## Finding a crystal with a set formation energy among crystals of space group Fm-3m

Candidates: 11 crystals of space group Fm-3m. Wanted: a formation energy of -2.02 eV/atom, allowing 0.09 eV/atom. Each is calculated in turn with LDA in SIESTA 5.4.2.

Table of volumes per atom for the candidates, taken from earlier calculations:

| candidate | volume per atom (Å³) |
|---|---|
| SrNb2PbO6 | 12.81 |
| TiRh7 | 13.38 |
| Ba2MgWS6 | 21.95 |
| TaPb2BiO6 | 15.11 |
| TiSnBr6 | 37.92 |
| Sr2NbAlO6 | 11.47 |
| Ba2LiReO6 | 12.65 |
| Ba2MgWO6 | 12.84 |
| Sr2TaAlO6 | 11.44 |
| TiSnCl6 | 32.29 |
| Ca2ScTaO6 | 12.37 |

Earlier results for crystals of space group Fm-3m show that those with a larger volume per atom mostly have a higher formation energy. Used this to choose the next candidate.

First candidate: Ba2LiReO6, formation energy -2.95 eV/atom.

Going to a larger volume per atom because the value is too low: TaPb2BiO6, volume per atom 15.11 Å³, result -1.96 eV/atom.

This is the crystal sought (target -2.02 eV/atom). Search stopped after two runs.